The target is a mean nearest-neighbour distance of 3.2709 Å for In2Sn5 (C2/m), within 0.0010 Å. The corresponding strain along [100] under uniaxial stress is located by a sequence of PBE calculations in SIESTA. Runs can be performed at -1, 0, +1 and +2 % and at no other settings.

Starting at −1 %, the calculation returns 3.2534 Å. The current value is too low. It is known that stretching a crystal usually moves its atoms apart. The search therefore moves to 0 %, which yields 3.2599 Å. Linear estimation from the last two results places the target near +1.7 %. The closest setting available is +2 %, where the value is 3.2754 Å. A straight line through the last two runs reaches the target at about +1.4 %. The nearest available setting, +1 %, gives 3.2704 Å. Since this is within the tolerance, the search terminates here, having required four runs.